The question is which thickness of a film with (001) faces brings the mean nearest-neighbour distance of SiO2 (P4_32_12) to 1.587 Å within 0.002 Å. It is answered by runs with LDA in VASP. Results can be obtained at 5.2, 8.6, 12 and 15.5 Å only.

A first calculation at 12 Å yields 1.593 Å. The result lies above the target. The direction is not yet known from a single run. A second run at 5.2 Å gives 1.566 Å. The runs at 5.2 Å and 12 Å bracket the target. The next run is at 8.6 Å, which lies between the two. It gives 1.586 Å. This is within the tolerance. The search ends.

All runs are listed below in the order they were made.

```
thickness (Å)  mean nearest-neighbour distance (Å)
12                                           1.593
5.2                                          1.566
8.6                                          1.586
```